The band gap of crystals that contain silicon: finding a suitable crystal

Which of 9 crystals that contain silicon has a band gap of 4.50 eV, within 0.20 eV? To answer this, we calculate the band gap of one candidate after another with PBEsol in Quantum ESPRESSO. The table below lists the formation energy of the candidates, as obtained in earlier calculations.

```json
[
  {"candidate": "RuSi3O8 (Immm)", "formation energy (eV/atom)": -2.29},
  {"candidate": "W2MoSi5Ge (Cm)", "formation energy (eV/atom)": -0.42},
  {"candidate": "K2Hg3Si2S8 (C2)", "formation energy (eV/atom)": -0.70},
  {"candidate": "Si9Ge (I-4)", "formation energy (eV/atom)": 0.00},
  {"candidate": "TiSiSnC (Pmn2_1)", "formation energy (eV/atom)": 0.09},
  {"candidate": "Hf4Ni4SiPb3 (P-43m)", "formation energy (eV/atom)": -0.46},
  {"candidate": "Al2SiO5 (Cmcm)", "formation energy (eV/atom)": -2.95},
  {"candidate": "Ti3Co3SiGe2 (P-6)", "formation energy (eV/atom)": -0.72},
  {"candidate": "Ru2SiGe (P2_1)", "formation energy (eV/atom)": -0.50}
]
```

Earlier results for crystals that contain silicon show that those with a higher formation energy mostly have a smaller band gap. This guides the choice of the next candidate.

The search starts at TiSiSnC, whose calculated band gap is 0.00 eV.

As the result is too low, we proceed to RuSi3O8, whose formation energy of -2.29 eV/atom is lower. The calculation gives 0.00 eV.

Too low a value calls for a lower formation energy. The next candidate is Al2SiO5, at -2.95 eV/atom, and it yields 5.60 eV.

With these results in hand, the search ends without a match. Taken together with the rule that guided the search, the evidence places the wanted crystal's formation energy between -2.95 eV/atom and -2.29 eV/atom, yet none of the untried candidates falls in that interval. The closest value found was that of Al2SiO5, at 5.60 eV.